## Selection from crystals of space group R-3m that contain silicon by shear modulus

To find which of 10 crystals of space group R-3m that contain silicon reaches a shear modulus of 126 GPa within 3 GPa, the shear modulus is calculated for one candidate after another with PBEsol in the unnamed code. From earlier calculations, the formation energy values are as follows.

```json
[
  {"candidate": "LiCoIrSi", "formation energy (eV/atom)": -0.5622},
  {"candidate": "HfSi5N8", "formation energy (eV/atom)": -1.0177},
  {"candidate": "TiNiSi4", "formation energy (eV/atom)": -0.4261},
  {"candidate": "CoNi2IrSi8", "formation energy (eV/atom)": -0.5210},
  {"candidate": "TaSiGe2", "formation energy (eV/atom)": 0.1983},
  {"candidate": "SrSi2", "formation energy (eV/atom)": -0.3558},
  {"candidate": "ZrNiSi4", "formation energy (eV/atom)": -0.4857},
  {"candidate": "HfNiSi4", "formation energy (eV/atom)": -0.4285},
  {"candidate": "TiTaSi2", "formation energy (eV/atom)": -0.3139},
  {"candidate": "ZrMoSi2", "formation energy (eV/atom)": -0.2973}
]
```

Earlier results for crystals of space group R-3m that contain silicon show that those with a higher formation energy mostly have a lower shear modulus. This guides the choice. The search starts with TiNiSi4, which gives 80 GPa. The result falls short of the target. Next is a crystal with a lower formation energy, LiCoIrSi (-0.5622 eV/atom), which gives 124 GPa. This is the crystal sought, and the search ends.